Goal: find the share of Co replaced by Pd at which FeCo5 (Cm) has a maximum atomic spin moment of 2.88 μB, within 0.04 μB. We use PBEsol calculations in Quantum ESPRESSO 7.5. The data set covers 0, 20, 60, 80 and 100 % and no other settings.

Run 1 is at 80 %. The result is 3.10 μB. This is too high. One run does not show which way to go, so a second run is made at 60 %. It gives 2.90 μB. This is close enough to 2.88 μB. The search is complete.